To find out which share of Ti replaced by Zr gives Ti2PTe2 (single layer) a density of states near the Fermi level of 0.454 states/eV per atom, within 0.005 states/eV per atom, we carry out a series of LDA calculations in VASP. The geometries used here come from an earlier relaxation with PBEsol. Calculations are available only at the following settings: 0, 25, 50, 75 and 100 %.

The search opens with a run at 75 %, which gives 0.424 states/eV per atom.

Since the result is too low and one point says nothing about the trend, we add a run at 50 %. It gives 0.455 states/eV per atom. With that, the target is met within the tolerance, and the search ends.